# Identifying a crystal with a prescribed maximum zone-centre phonon frequency without LO shift among crystals that contain strontium

Among 10 crystals that contain strontium, one with a maximum zone-centre phonon frequency without LO shift of 1943 cm⁻¹ within 30 cm⁻¹ is sought. Candidates are calculated one after the other with PET-MAD-S 1.6 using UPET. Values of the mean atomic mass, available beforehand for every candidate, are collected in the table below.

| candidate | mean atomic mass (u) |
|---|---|
| SrHfCl2 (P-3m1) | 84 |
| Sr3GeSe4 (Pm-3m) | 81 |
| SrSn3 (Cu3Au type) | 111 |
| SrMgI4 (R-3m) | 103 |
| Sr6SiSN2 (P4/mmm) | 61 |
| BaSrCl4 (P4/mmm) | 61 |
| SrW6O18 (P6/mmm) | 59 |
| SrMgC4 (Cmmm) | 27 |
| SrAgN (P4_2/mmc) | 70 |
| SrPdP (P6_3/mmc) | 75 |

Earlier results for crystals that contain strontium show that those with a higher mean atomic mass mostly have a lower maximum zone-centre phonon frequency without LO shift. This tendency guides the choice of candidates here. As the first candidate, SrPdP is calculated, yielding a maximum zone-centre phonon frequency without LO shift of 283 cm⁻¹. This value is too low, so a crystal with a lower mean atomic mass is considered next: SrMgC4, whose mean atomic mass is 27 u. It gives 1962 cm⁻¹. The result matches the target of 1943 cm⁻¹ within the tolerance, so this crystal is identified as the one sought.